For IrMoO5 (Amm2), we look for the biaxial strain in the (001) plane at which the mean nearest-neighbour distance comes to 1.9335 Å, allowing 0.0030 Å either way. We use MACE-MPA-0 in MACE for each calculation. For this question, the runs are limited to -2.4, -1.2, 0, +1.2 and +2.4 %. Other settings cannot be computed here.

We start at 0 % and get 1.9113 Å. Our result is too low, so we need to move the setting. We know that stretching a crystal usually moves its atoms apart. That points us to +1.2 %, which gives 1.9229 Å.

With a straight line through the two latest results, we expect the target near +2.3 %. The nearest setting we have is +2.4 %, and there we get 1.9347 Å. This falls within the tolerance, so the search is finished.

Below you will find all of the runs above, listed in the order in which they were done.

| strain (%) | mean nearest-neighbour distance (Å) |
|---|---|
| 0 | 1.9113 |
| 1.2 | 1.9229 |
| 2.4 | 1.9347 |